The task is to find, among 12 crystals that contain titanium, a crystal whose mean nearest-neighbour distance is 2.106 Å within 0.030 Å. Calculations with LDA in the unnamed code treat one candidate after another. The candidates and their known mean atomic masses are as follows.

```
candidate   structure  mean atomic mass (u)
TiAl4W           Amm2                    57
HfTiVN3          P3m1                    53
TiGe             R-3m                    60
TiTa3C3           R3m                    90
TiMoN2         P4/mmm                    43
Ti3IrSi4           Pm                    56
BaTiAl2O6         R32                    34
TiO2           P3_121                    27
Ti3SiC4         P-43m                    27
TiSiC2         P6_3mc                    25
TiTaC2         P4/mmm                    63
SrCaZrTiO6        I-4                    36
```

Within crystals that contain titanium, earlier results link a higher mean atomic mass to a larger mean nearest-neighbour distance in most cases. This points the search to the next candidate.

1. First comes TiGe, whose mean nearest-neighbour distance is 2.695 Å.
2. The last value is too high. A lower mean atomic mass points to TiSiC2, at 25 u, which gives 1.899 Å.
3. The last two results, joined by a straight line, reach the target at a mean atomic mass of about 34 u. Next comes BaTiAl2O6, the closest left at 34 u, which gives 1.908 Å.
4. The result is below the target. We turn to TiMoN2, whose mean atomic mass is higher at 43 u, and obtain 2.109 Å.

This result lies within the tolerance, which identifies the crystal being searched for.